A search over biaxial strain in the (10-10) plane for a chosen minimum direct gap of AlGa2InO6 (P-3m1)

For AlGa2InO6 (P-3m1), the question was at which biaxial strain in the (10-10) plane its minimum direct gap would equal 2.716 eV, to within 0.010 eV. Runs with r2SCAN in GPAW were made to answer it. Relaxation of the crystal structures had been carried out beforehand with PBE. The calculations were restricted to the settings -1.5, -0.75, 0, +0.75 and +1.5 %, and no other values were accessible.

The search began at 0 %, which gave 2.604 eV. The value lay below the target, but one run did not indicate the direction of change. A second run at -1.5 % gave 2.716 eV. That value was close enough to 2.716 eV, and no further runs were made. In total the search took two runs.